For ZrHfO4 (P-4m2), the band gap should reach 4.294 eV, give or take 0.005 eV. The setting varied is the pressure, and each run uses RPBE in Quantum ESPRESSO. The crystal structures were relaxed with PBEsol before these calculations. Runs are available only at the following settings: 0, 4, 8, 12 and 16 GPa.

Starting at 0 GPa, the calculation gives 4.388 eV. A first run at the edge of the range gave too high a value. There is nothing further out to try, so the search moves inward to 4 GPa, which yields 4.364 eV. The last two runs, joined by a straight line, give an estimate of about 15.7 GPa. The next run therefore goes to 16 GPa, the nearest available setting, giving 4.285 eV. The target sits between what 4 GPa and 16 GPa give, so the run at 12 GPa comes next and yields 4.308 eV. The search ends without a match. Settings 12 GPa and 16 GPa are neighbours, and the target of 4.294 eV falls between their results, yet both miss the tolerance. The nearer one is 16 GPa, which gives 4.285 eV. Drawing a straight line between the two results puts 4.294 eV at roughly 14.4 GPa.